At which biaxial strain in the (0001) plane does the minimum direct gap of Ba3WO6 (R-3) come to 5.38 eV? The tolerance is 0.01 eV. Runs are done with PBE0@PBE in GPAW. Before these calculations, the geometries were relaxed with r2SCAN. The choice is limited to -0.8, 0, +0.8 and +1.6 %. Runs at other settings are not possible.

Run 1, at +0.8 %: 5.42 eV. The value lies above the target. A second run at +1.6 % should show the direction. It gives 5.38 eV. The target was 5.38 eV. This result is within the tolerance. No further runs are needed.